Calculations with PET-OMAD-S+D3(BJ), performed in UPET 0.3.1, are used to find the biaxial strain in the (0001) plane at which AlGaInP3 (P3m1) has a strain normal to the plane of 1.21 %, allowing a deviation of 0.10 %. Calculations are available only at the settings -2, -1, +1 and +2 %.

A first calculation at +2 % gives a value of -1.13 %. It is established that a crystal that is stretched in a plane usually gets thinner across it. Since the value so far is too low, the search moved to +1 %, where the calculation gave -0.58 %.

A straight line fitted to the previous two runs crosses the target at about -2.3 %. The next calculation uses the closest available setting, -2 %, and yields 1.23 %. At -2 %, the value of 1.23 % lies within the tolerance, so -2 % is the answer. In total, three runs were needed.